At which pressure does the lattice parameter a of Au (fcc) reach 4.06 Å, within 0.01 Å? Calculations with r2SCAN in the unnamed code answer this. The available settings are 0, 2, 4 and 8 GPa, and no others can be run.

The first run, at 0 GPa, gives 4.12 Å. The current result is too high, and pressure usually shortens the lattice parameters. The search therefore continues with 4 GPa, which gives 4.09 Å. A straight line through the last two runs reaches the target at about 8.0 GPa. The nearest available setting is 8 GPa, which gives 4.06 Å. That meets the target within the tolerance, so the search finishes with three runs.

The runs above are gathered in one table, in the order of calculation.

```
pressure (GPa)  a (Å)
0                4.12
4                4.09
8                4.06
```